# A target minimum direct gap among films with (11-20) faces that contain sulfur

Here the task is to find, among 11 films with (11-20) faces that contain sulfur, a crystal whose minimum direct gap is 1.696 eV, with a tolerance of 0.060 eV. Each candidate is calculated separately with PBEsol, running the unnamed code.

Earlier calculations give me the mean nearest-neighbour distance for each candidate, as follows.

| candidate | crystal structure | film | mean nearest-neighbour distance (Å) |
|---|---|---|---|
| Zn2Cd2SeS3(11-20) | R3m | 8.0 Å | 2.3639 |
| Zn4SeS3(11-20) | P3m1 | 7.7 Å | 2.2800 |
| Zn3Hg2S5(11-20) | – | 8 Å, S at the surface | 2.3306 |
| In2S3(11-20) | R-3c | 9.9 Å | 2.5220 |
| Be4CdSe2S3(11-20) | R3m | 5.4 Å | 2.1076 |
| CdHg4S5(11-20) | R3m | 6.2 Å | 2.4787 |
| Zn2BeSe2S(11-20) | P3m1 | 7.6 Å | 2.2348 |
| Zn2Cd2TeS3(11-20) | P3m1 | 6.1 Å | 2.3759 |
| Zn3Hg2SeS4(11-20) | R3m | 7.9 Å | 2.3461 |
| Zn4TeSe2S(11-20) | P3m1 | 6.0 Å | 2.3676 |
| Zn5Se2S3(11-20) | R3m | 7.7 Å | 2.2933 |

Among films with (11-20) faces that contain sulfur, a larger mean nearest-neighbour distance has mostly gone with a smaller minimum direct gap in earlier results, so I let that steer the search.

For Zn4SeS3(11-20), the first candidate, I find 2.537 eV.

That is too high, so I turn to a crystal with a larger mean nearest-neighbour distance: CdHg4S5(11-20), at 2.4787 Å. It gives 0.993 eV.

From a linear estimate based on the last two results, the target should lie near a mean nearest-neighbour distance of 2.3882 Å. The closest remaining candidate is Zn2Cd2TeS3(11-20) (2.3759 Å). It gives 1.853 eV.

Let me sum up where the search stands after three runs. Judging by the results and the rule I followed, the mean nearest-neighbour distance I need lies between 2.3759 Å and 2.4787 Å. No candidate left untried has a mean nearest-neighbour distance in that window. The best I found was 1.853 eV, for Zn2Cd2TeS3(11-20).